Our goal was a transverse strain of 0.31 %, within 0.03 %, for Ba2ZrTiO6 (Amm2). The question was which strain along [100] under uniaxial stress gave this, and we found out by calculation with PET-MAD-S 1.6 in UPET 0.3.1. We restricted ourselves to -1, -0.5, +0.5 and +1 %, because no calculations could be carried out at any other setting.

We began with a run at −0.5 %, which gave 0.15 %.

At this point the value was too low. We knew that a crystal that is stretched in one direction usually shrinks across it, so we chose −1 % as the next setting, on the side that this pointed to. It gave 0.31 %. That result fell within the tolerance of the target, and we ended the search after two runs.